Which crystal, of 11 crystals of space group Cm that contain sulfur, reaches a linear thermal expansion coefficient at 300 K of 18.21 ×10⁻⁶/K, within 0.60 ×10⁻⁶/K? Candidates are calculated singly with PBEsol in VASP 6.6.1.

From earlier calculations, the formation energy is known for every candidate:

```
candidate,formation energy (eV/atom)
Cd4Se3S,-0.569
Zn3CdS4,-0.745
Cd2SeS,-0.584
Cd4TeS3,-0.525
Y2Tl2TeS3,-1.377
Cd4SeS3,-0.601
CdHgS2,-0.393
CdHg3S4,-0.283
Cd3HgS4,-0.507
Cd4Te3S,-0.407
Y2Tl2Te3S,-1.140
```

Earlier results for crystals of space group Cm that contain sulfur suggest that a higher formation energy usually comes with a smaller linear thermal expansion coefficient at 300 K. The search uses this.

1. First: CdHgS2. Result: 2.33 ×10⁻⁶/K.
2. Too low. Next comes Y2Tl2Te3S, with a lower formation energy of −1.140 eV/atom. Result: 17.92 ×10⁻⁶/K.

This crystal meets the target of 18.21 ×10⁻⁶/K, and the search ends after two runs.